Finding the pressure that gives MnNi (CsCl type) its target maximum atomic spin moment

The question for MnNi (CsCl type) is at which pressure its maximum atomic spin moment reaches 3.35 μB, within 0.01 μB. We answer it with PBEsol calculations in VASP 6.6.1. We can run the calculations at 0, 4, 8 and 16 GPa and at no other settings.

Our first run is at 0 GPa. It comes out at 3.42 μB.

Run one was already at the end of the range, and the value was too high. That leaves one direction to go, so the next run used 8 GPa. Result: 3.37 μB.

The step helped but did not reach the target, so the next run goes further, to 16 GPa. It comes out at 3.32 μB.

This one does not converge on a setting. The target, 3.35 μB, lies between what 8 GPa and 16 GPa give, and both are outside the tolerance. 8 GPa comes closest with 3.37 μB. Linear interpolation suggests about 11.2 GPa would hit it.